The aim was to find which of 9 films that contain phosphorus had a surface energy of 0.930 J/m², within 0.020 J/m². The surface energy was calculated for one candidate at a time with r2SCAN+D4 in the unnamed plane-wave code.

For each candidate, the mean nearest-neighbour distance from earlier calculations is given here.

```
candidate        crystal structure    film  mean nearest-neighbour distance (Å)
In3P2N(11-20)                 P3m1   7.9 Å                                2.315
Cd2PCl(11-20)                  R3m   6.5 Å                                2.463
GaAlP2(11-20)                 P3m1  11.7 Å                                2.327
AlP(10-10)                wurtzite   6.7 Å                                2.294
Ga2PN(11-20)                  P3m1   7.0 Å                                1.993
BP(110)                zinc blende   9.6 Å                                1.924
In5Sb2P3(11-20)                R3m   8.7 Å                                2.614
Ba2Sr2P2O(100)              I4/mmm   4.8 Å                                2.776
AlGaAsP(010)                    Cm  11.8 Å                                2.362
```

Among films that contain phosphorus, a larger mean nearest-neighbour distance mostly went with a lower surface energy in earlier results, and the search made use of this.

The first candidate was GaAlP2(11-20), with a surface energy of 1.007 J/m². Being too high, this pointed to a crystal with a larger mean nearest-neighbour distance. The choice was AlGaAsP(010), with 2.362 Å, and it gave 0.998 J/m². To bring the value down, a larger mean nearest-neighbour distance was needed. Cd2PCl(11-20), with a mean nearest-neighbour distance of 2.463 Å, came next and gave 0.360 J/m². The search ended without a match. Based on the results obtained and the rule that guided the search, the wanted crystal was expected to have a mean nearest-neighbour distance between 2.362 Å and 2.463 Å, but none of the untried candidates fell in that range. The closest result was that of AlGaAsP(010), at 0.998 J/m².